I search 9 crystals of space group I4/m for a density of states near the Fermi level of 0.91 states/eV per atom, within 0.03 states/eV per atom. Each candidate gets its own PBE calculation in SIESTA 5.4.2. Here is the mean nearest-neighbour distance for each candidate, as known from earlier calculations.

```
candidate  mean nearest-neighbour distance (Å)
Ca2RuSnO6                                2.100
Sr2TiRuO6                                2.110
Ca2TiMoO6                                2.078
Ba4Sr                                    4.152
Ni4W                                     2.543
Sr2TiNbO6                                2.136
Sr2TiMoO6                                2.145
Li4NbO4                                  1.955
CrAu4                                    2.902
```

I let earlier results for crystals of space group I4/m guide the choice. In those, the density of states near the Fermi level is mostly higher where the mean nearest-neighbour distance is larger.

First comes Sr2TiMoO6. Its density of states near the Fermi level is 0.34 states/eV per atom. That is too low, so I take a crystal with a larger mean nearest-neighbour distance next: CrAu4, whose mean nearest-neighbour distance is 2.902 Å. It gives 0.44 states/eV per atom. Too low, so I move to a larger mean nearest-neighbour distance. Ba4Sr has 4.152 Å and comes out at 0.92 states/eV per atom. That is within the tolerance, so this is the crystal the search was for.